Search for a given band gap among crystals that contain sulfur

To find which of 12 crystals that contain sulfur came to a band gap of 1.2 eV, within 0.1 eV, candidates were calculated singly in VASP with LDA. Structural relaxation had been done beforehand with r2SCAN.

Each candidate's mean atomic mass had been known before the search and is given here.

| candidate | mean atomic mass (u) |
|---|---|
| BaSnS2 (P2_1/c) | 80.04 |
| Zn3HgSe2S2 (Cm) | 77.35 |
| GeSb2Te2S2 (I-4m2) | 90.78 |
| CuSbS2 (Pnma) | 62.36 |
| La2C2SO (Cm) | 58.32 |
| Ca3SiS (P3m1) | 36.08 |
| Hg2PbS3 (P-3m1) | 117.43 |
| Ga3Te2S (P-3m1) | 82.74 |
| CaCu2SnSe3S (Cm) | 69.36 |
| Hg4Te2SeS (P3m1) | 146.07 |
| LiInS2 (I-42d) | 46.47 |
| W2S3O3 (C2/m) | 63.98 |

Among crystals that contain sulfur, a higher mean atomic mass had mostly gone with a smaller band gap in earlier results. The choice was guided by this.

The search began with BaSnS2, which gave 1.6 eV. The value lay above the target, so GeSb2Te2S2, with a higher mean atomic mass (90.78 u), followed. It gave 0.0 eV. Drawing a straight line through the previous two results pointed to a mean atomic mass of about 82.73 u. Among those left, Ga3Te2S (82.74 u) was closest. Its result was 0.0 eV. The search stopped at this point. Its guiding rule, applied to the results obtained so far, pointed to a mean atomic mass between 80.04 u and 82.74 u. No untried candidate had a mean atomic mass in that interval. The nearest value found was 1.6 eV, for BaSnS2.